At which share of Si replaced by Ge does the static permittivity of Si3N4 (I-43d) come to 11.6, within 0.1? This is answered with PBEsol in VASP. Runs are available only at 0, 16.7, 50, 83.3 and 100 %.

At 0 %, the first run gives 9.5.

Too low a result at the end of the range leaves only one direction open. The first run gave such a result. The next run therefore uses 16.7 %. It yields 9.8.

The target is not yet reached, though the step went the right way. The next run at 50 % gives 10.6.

The direction was right, but the step was too small. A run further on, at 83.3 %, gives 11.6.

This meets the target of 11.6 within the tolerance. The search is complete.

For reference, the runs are listed below in the order in which they were made.

| share replaced (%) | static relative permittivity |
|---|---|
| 0 | 9.5 |
| 16.7 | 9.8 |
| 50 | 10.6 |
| 83.3 | 11.6 |